Screening crystals of space group P6_3/mmc for a given maximum zone-centre phonon frequency without LO shift

Using PET-OMat-S in UPET, we calculate the maximum zone-centre phonon frequency without LO shift of 12 crystals of space group P6_3/mmc one by one until a value of 381 cm⁻¹, within 20 cm⁻¹, is found.

The mean nearest-neighbour distance of each candidate is known from earlier calculations and is listed below.

| candidate | mean nearest-neighbour distance (Å) |
|---|---|
| AlCuO2 | 1.89 |
| Pt2Bi3 | 2.88 |
| CaCuP | 2.57 |
| CsCuI3 | 3.07 |
| NiPtGe | 2.54 |
| Al3Co | 2.44 |
| ZrNb2C | 2.44 |
| TiNb2C | 2.40 |
| FeRu3 | 2.58 |
| ScIn3C3 | 2.29 |
| HfNb2C | 2.44 |
| Hf4GaN3 | 2.33 |

The choice of candidates follows a trend from earlier results for crystals of space group P6_3/mmc: a larger mean nearest-neighbour distance mostly comes with a lower maximum zone-centre phonon frequency without LO shift.

The first candidate is TiNb2C, with a calculated maximum zone-centre phonon frequency without LO shift of 591 cm⁻¹. Being above the target, the result calls for a larger mean nearest-neighbour distance. The next candidate, CaCuP at 2.57 Å, gives 286 cm⁻¹. From the last two results, a linear estimate suggests a mean nearest-neighbour distance of about 2.52 Å. Among the remaining crystals, NiPtGe (2.54 Å) is closest, and its value is 240 cm⁻¹. Against the rule of thumb, NiPtGe leads away from the target, indicating that the mean nearest-neighbour distance alone does not decide the result. We continue the search. Since the result falls short of the target, the next candidate has a smaller mean nearest-neighbour distance. This is Al3Co (2.44 Å), which gives 385 cm⁻¹. This matches the target of 381 cm⁻¹, so the search ends with this crystal.